The task: find the pressure that gives LiYS2O8 (Amm2) a minimum direct gap of 5.458 eV, within 0.020 eV. We use LDA in SIESTA 5.4.2. The available runs use 0, 5, 10 and 15 GPa, and nothing lies in between.

A first run at 0 GPa returns 5.053 eV. The search starts at the end of the available range, but the value there is too low. As a result, every remaining candidate lies on one side, and 5 GPa comes next. It yields 5.239 eV. The last two runs, joined by a straight line, point to about 10.9 GPa. At 10 GPa, the nearest available setting, we find 5.372 eV. Drawing a straight line through the last two results, we expect the target at about 13.2 GPa. The closest setting we can use is 15 GPa, which yields 5.471 eV. That is close enough to the target of 5.458 eV, and the search ends here.